In this section I try to find which of 9 crystals that contain fluorine has a volume per atom of 15.6 Å³ to within 0.6 Å³, calculating the volume per atom of one candidate after another with PBE in VASP.

The mean atomic mass of every candidate is already known and is listed in the table below.

| candidate | structure | mean atomic mass (u) |
|---|---|---|
| LiAlF4 | P4/mmm | 18.32 |
| La4LuF3 | P6/mmm | 98.45 |
| CdF3 | Pmmn | 42.35 |
| TiBrF3 | I4/mcm | 36.95 |
| Lu4SiF | P4/mmm | 124.49 |
| Ga2F3 | P-3m1 | 39.29 |
| Bi3F | P6/mmm | 161.48 |
| WF3 | R-3m | 60.21 |
| Co3F | Cu3Au type | 48.95 |

Previous results for crystals that contain fluorine reveal a tendency for a higher mean atomic mass to accompany a larger volume per atom, and the candidates were chosen with this in mind.

I started with Bi3F, and its volume per atom comes out as 29.9 Å³.

Because the last result is too high, WF3 was taken next, as its mean atomic mass of 60.21 u is lower, and the calculation gives 17.8 Å³.

According to a straight line through the last two results, a mean atomic mass of about 41.80 u should meet the target. The closest of the remaining crystals is CdF3, with 42.35 u, which gives 15.7 Å³.

This meets the target of 15.6 Å³ within the tolerance, so the search ends with this crystal after three runs.